This search looked for a maximum atomic spin moment of 3.223 μB, within 0.080 μB, among 9 crystals of the CsCl type. The maximum atomic spin moment was computed candidate by candidate with LDA in the unnamed code. For reference, the candidates' mean nearest-neighbour distances from earlier calculations were as follows.

```json
[
  {"candidate": "MnFe", "mean nearest-neighbour distance (Å)": 2.37},
  {"candidate": "MnPt", "mean nearest-neighbour distance (Å)": 2.63},
  {"candidate": "FePd", "mean nearest-neighbour distance (Å)": 2.57},
  {"candidate": "FePt", "mean nearest-neighbour distance (Å)": 2.58},
  {"candidate": "MnAl", "mean nearest-neighbour distance (Å)": 2.49},
  {"candidate": "MnNi", "mean nearest-neighbour distance (Å)": 2.45},
  {"candidate": "FeCo", "mean nearest-neighbour distance (Å)": 2.39},
  {"candidate": "FeNi", "mean nearest-neighbour distance (Å)": 2.40},
  {"candidate": "MnPd", "mean nearest-neighbour distance (Å)": 2.62}
]
```

Earlier results for crystals of the CsCl type showed that those with a larger mean nearest-neighbour distance mostly had a larger maximum atomic spin moment. This trend guided the choice of candidates.

1. Candidate 1, FeCo, gave a maximum atomic spin moment of 2.587 μB.
2. The result lay below the target. The next candidate, MnNi, had a larger mean nearest-neighbour distance (2.45 Å) and gave 3.273 μB.

With this result inside the tolerance, the crystal was identified and no further candidates were examined. The search used two runs.